The target was a change in volume per atom of −6.717 %, within 0.300 %, for Cd2GeSnO6 (R3), to be reached by choosing the pressure. The calculations were done with PBE in GPAW 26.7.0. Runs were possible only at 4, 8, 12 and 16 GPa.

The starting point was 16 GPa, where the value came out as −8.121 %.

Because the first run had already used an extreme setting and its value was too low, the search could only move in one direction. The next run used 8 GPa, which gave −4.748 %.

A straight line through the last two runs reached the target at about 12.7 GPa. The nearest available setting was 12 GPa, which gave −6.524 %.

That value was close enough to −6.717 %, and the search stopped there, having taken three runs.

Every run mentioned above appears in the table below, in the order it was made.

```
pressure (GPa)  change in volume (%)
16                            −8.121
8                             −4.748
12                            −6.524
```